This section determines the strain along [001] under uniaxial stress required for Mn2TeSe (C222) to reach a volume per atom of 25.62 Å³ within 0.01 Å³. All runs were performed in the unnamed code at the PBEsol level. Of all conceivable settings, runs are possible only at -2, -1, 0, +1 and +2 %.

An initial calculation at +1 % resulted in 25.65 Å³.

Because stretching a crystal usually gives it more volume, a result that is too high indicates on which side the next setting lies. 0 % was therefore run, giving 25.62 Å³.

With this result inside the tolerance, the search was concluded after two runs.